At what biaxial strain in the (001) plane does Ge3SnTe3Se (Cm) attain a volume per atom of 28.00 Å³, to within 0.07 Å³? Calculations with PBE in GPAW are used to answer this. Within this study, a crystal can be evaluated at -2, -1, 0, +1 and +2 % only.

The first run, at 0 %, gives 28.13 Å³. So far the value is too high. It is known that stretching a crystal usually gives it more volume. The search therefore moves to −2 %, and the result is 27.46 Å³.

The target is bracketed by the runs at −2 % and 0 %. A run at −1 %, between these settings, returns 27.77 Å³. The adjacent settings −1 % and 0 % enclose the target of 28.00 Å³ between their results, and no further setting lies between them. Neither result is within the tolerance. The closest result is that of 0 %, 28.13 Å³, and a straight line between the two reaches the target near −0.4 %.